We look for a crystal among 11 crystals of three elements with a transverse speed of sound of 4.55 km/s. A result within 0.10 km/s counts. Each candidate is calculated on its own with MACE-MPA-0+D3(BJ) in MACE 0.3.16. For each candidate, the volume per atom is already known from earlier calculations. The table shows these values.

```
candidate	structure	volume per atom (Å³)
NbAg3Se4	P-43m	28.8
TiSiO4	Pmmm	9.2
MgTiO3	cubic perovskite	11.2
Al4GaAs5	Imm2	22.8
Cd2P2O7	C2/m	12.7
GaIn4As5	R3m	27.6
Si2GeO6	C2	13.0
In8As5P3	P2	27.6
GaAlAs2	P-4m2	22.9
Mg4Zn3O7	Imm2	9.6
Zn2CdTe3	Cmc2_1	30.7
```

For crystals of three elements, earlier results show that the volume per atom and the transverse speed of sound mostly move in opposite ways. So a larger volume per atom points to a lower transverse speed of sound. I chose candidates with this in mind.

Our first candidate is Cd2P2O7, with a calculated transverse speed of sound of 2.89 km/s. That value is too low. We move to a smaller volume per atom and take TiSiO4, whose volume per atom is 9.2 Å³. The result is 5.91 km/s. Fitting a straight line to the last two results, we expect the target at a volume per atom of about 10.8 Å³. The best match left is MgTiO3, with 11.2 Å³. This gives 4.54 km/s. The value is close enough to 4.55 km/s. This crystal is the answer.